Which share of In replaced by Al puts the bulk modulus of InP (zinc blende) at 83.51 GPa, allowing 1.00 GPa either way? Runs with PBE in VASP 6.6.1 provide the answer. The calculations could be run only at 0, 25, 50, 75 and 100 %.

At 50 %, the first calculation yields 70.84 GPa. The value is too low. One run cannot tell us the direction, so we try 0 % next. The result is 59.73 GPa.

The step took the value further from the target. So we try 75 %, on the opposite side. There the value is 76.66 GPa. The change went the right way without arriving. So the next run moves on to 100 %. It returns 82.87 GPa. This meets the target closely enough, and the search ends.